# The volume per atom of BP (wurtzite) as a function of strain along [0001] under uniaxial stress

We searched for the strain along [0001] under uniaxial stress that brings the volume per atom of BP (wurtzite) to 11.346 Å³ within 0.020 Å³, calculating each setting with SOGGA11 in VASP. Calculations are available only at -3.6, -2.4, -1.2 and 0 %, so the answer is limited to these settings.

The first run, at 0 %, gives 11.478 Å³. So far the result is too high. Because stretching a crystal usually gives it more volume, the search continued with -1.2 % and obtained 11.359 Å³. That is close enough to the target, 11.346 Å³, and the search stops here after two runs.